### Determination of the shear strain between [100] and [001] yielding a specified mean nearest-neighbour distance for Al4SeC2S (I-4)

A mean nearest-neighbour distance of 2.0651 Å, within 0.0006 Å, was sought for Al4SeC2S (I-4) by varying the shear strain between [100] and [001]. All runs were performed with PBEsol in the unnamed code. Results can be obtained at 0, +1.8, +3.6 and +5.4 %, and at no other settings.

The first run, at 0 %, gave 2.0780 Å.

With the first run placed at the end of the range and its value found to be too high, the settings on one side were excluded. The calculation at +3.6 % followed and gave 2.0697 Å.

A linear estimate from the last two runs places the target near +5.6 %. The run was made at +5.4 %, the closest setting available, and gave 2.0654 Å.

The target is thus reached at +5.4 %, with 2.0654 Å.